# Selecting from crystals that contain antimony a crystal of given maximum zone-centre phonon frequency without LO shift

To identify, among 12 crystals that contain antimony, a crystal with a maximum zone-centre phonon frequency without LO shift of 359.2 cm⁻¹ to within 20.0 cm⁻¹, r2SCAN calculations in the unnamed plane-wave code are carried out for one candidate after another.

From earlier work, the mean nearest-neighbour distance is available for each of the candidates, and is collected in the following table.

| candidate | structure | mean nearest-neighbour distance (Å) |
|---|---|---|
| Ga6Sb5P | Pmm2 | 2.56 |
| ScAlSb2O6 | R3m | 1.96 |
| Al3Ga2Sb5 | I-4m2 | 2.67 |
| AlGa4Sb5 | I-4m2 | 2.66 |
| In6Sb2AsP3 | P3m1 | 2.62 |
| MgSb2O6 | C2/m | 1.93 |
| Al5Sb3As2 | Imm2 | 2.53 |
| Al3Ga2InSb6 | Pm | 2.67 |
| Ag3SbS3 | R3c | 2.45 |
| InCuAuSb | P3m1 | 2.68 |
| Al2In3SbP4 | Cm | 2.47 |
| Ni3Sb | P6_3/mmc | 2.57 |

Earlier results for crystals that contain antimony show that those with a larger mean nearest-neighbour distance mostly have a lower maximum zone-centre phonon frequency without LO shift, and this guides the choice of candidate.

For ScAlSb2O6, the first crystal calculated, the maximum zone-centre phonon frequency without LO shift is 760.5 cm⁻¹.

As the result exceeds the target, the next candidate should have a larger mean nearest-neighbour distance. Ga6Sb5P, with 2.56 Å, yields 337.9 cm⁻¹.

Joining the last two results by a straight line suggests a mean nearest-neighbour distance near 2.53 Å. Among those left, Al5Sb3As2 (2.53 Å) is the nearest and gives 352.4 cm⁻¹.

This is the crystal that was looked for, and no further candidates need be examined.